In this part we want to find the share of Se replaced by Te at which the lattice parameter c of LiGaSe2 (P-4m2) reaches 6.3496 Å, within 0.0200 Å. To answer this we ran calculations with PBEsol in GPAW 26.7.0. Our choice was restricted to the settings we could actually run, which were 0, 25, 75 and 100 %.

At 100 %, the result is 6.4801 Å. The value from the first run, at the extreme setting, was too high. With only one direction left to go, we moved on to 25 %. This run gave 6.1334 Å.

From a straight line through the last two runs we expect the target at about 72 %. The nearest setting is 75 %, giving 6.3537 Å. That is within the tolerance, so the search stops here.